The biaxial strain in the (0001) plane at which Ge2Sn4Te5Se (P3m1) attains a prescribed volume per atom

For Ge2Sn4Te5Se (P3m1), the biaxial strain in the (0001) plane is to be found at which the volume per atom equals 31.39 Å³ within 0.07 Å³. To this end, a series of calculations is performed in SevenNet 0.13.0 with SevenNet-0. Runs were possible at -3, -1.5, 0, +1.5 and +3 % only, and the discussion below is confined to these settings.

The first calculation, at 0 %, gives 30.80 Å³. At +1.5 %, the calculation gives 31.13 Å³. This setting was selected because the preceding value was too low and because stretching a crystal usually gives it more volume. Drawing a straight line through the two most recent results, the target would be met at approximately +2.7 %. The calculation is therefore made at +3 %, the nearest available setting, and gives 31.38 Å³. The result agrees with the target of 31.39 Å³ to within the tolerance, so no further runs are required.